### The shear modulus of crystals of space group P31m and the search for a prescribed value

It is asked which of 10 crystals of space group P31m has a shear modulus of 92.35 GPa, within 3.00 GPa. The shear modulus is calculated with MACE-MPA-0 in MACE 0.3.16 for one candidate at a time. The table below lists the volume per atom of the candidates, as obtained in earlier calculations.

```
candidate      volume per atom (Å³)
Hf3WMo2C3N3                   11.31
Sc2AlGa3N6                    12.36
ScGa3In2N6                    13.56
YSc3Ga3In2P9                  19.15
Zn6Cd6TeSe2S9                 24.57
Zn3Be3Te2Se3S                 21.84
YSc3Ga3In2As9                 21.37
Al6Sb3AsP2                    25.38
V5Mn5Si6                      12.45
Na6Te5O                       31.66
```

In earlier results for crystals of space group P31m, the shear modulus mostly falls as the volume per atom rises, a larger volume per atom going with a lower shear modulus. This trend guides the selection. The first candidate is YSc3Ga3In2As9, for which a shear modulus of 25.69 GPa is obtained. This result is too low, so a crystal with a smaller volume per atom is taken next: Hf3WMo2C3N3, with a volume per atom of 11.31 Å³. It gives 92.08 GPa. The target of 92.35 GPa is met within the tolerance, and the search among the crystals ends here.